## Screening sheets that contain selenium by minimum direct gap

The search asks which of 10 sheets that contain selenium has a minimum direct gap of 0.420 eV, within 0.060 eV. The minimum direct gap is calculated with optB88-vdW in CP2K, one candidate at a time.

The table below shows the mean nearest-neighbour distance of every candidate, as known from earlier calculations.

| candidate | form | mean nearest-neighbour distance (Å) |
|---|---|---|
| Hf3Se5S | single layer | 2.62 |
| GeSe | single layer | 2.58 |
| Hf3Te2Se3S | single layer | 2.68 |
| W2Se3S | single layer | 2.49 |
| MoTeSe | single layer | 2.64 |
| GaSe | single layer | 2.50 |
| Zr2HfTiSe8 | single layer | 2.64 |
| BiSbTe2Se | 3 layers | 3.08 |
| BiSb3Se6 | single layer | 2.86 |
| WTeSe | single layer | 2.64 |

The choice of candidates followed a trend seen in earlier results for sheets that contain selenium, where a larger mean nearest-neighbour distance mostly comes with a smaller minimum direct gap. A first calculation, for GeSe, returns 2.588 eV. To bring the value down, the search turns to BiSbTe2Se, which has a larger mean nearest-neighbour distance of 3.08 Å. Its result is 0.412 eV. With this the search ended, since this crystal meets the target of 0.420 eV, after two runs in total.